We have been determining, by calculation with PBEsol in Quantum ESPRESSO 7.5, which biaxial strain in the (001) plane gives Ti2N (I4_1/amd) a volume per atom of 12.33 Å³ to within 0.02 Å³. The set of settings we were able to run comprises -2.4, -1.6, -0.8 and 0 % and nothing else.

At -1.6 %, the first calculation returned 12.05 Å³.

Since stretching a crystal usually gives it more volume, and the value found so far was too low, the search shifted to 0 %, where the result was 12.33 Å³. That is close enough to the target of 12.33 Å³, and no further runs were needed.